We sought the pressure at which the lattice parameter a of SrSnO3 (cubic perovskite) reaches 4.0314 Å within 0.0060 Å, using rigid-ion Morse calculations in LAMMPS. Calculations are available only at the following settings: 0, 4, 8 and 16 GPa.

The search started at 16 GPa with a result of 3.9553 Å. Because pressure usually shortens the lattice parameters, a value that is too low indicates on which side the target lies. The next run was therefore made at 8 GPa and yielded 4.0058 Å. A straight line through the last two runs reaches the target at about 3.9 GPa. The nearest available setting, 4 GPa, gives 4.0351 Å. This agrees with the target of 4.0314 Å within the tolerance, and the search ends after three runs.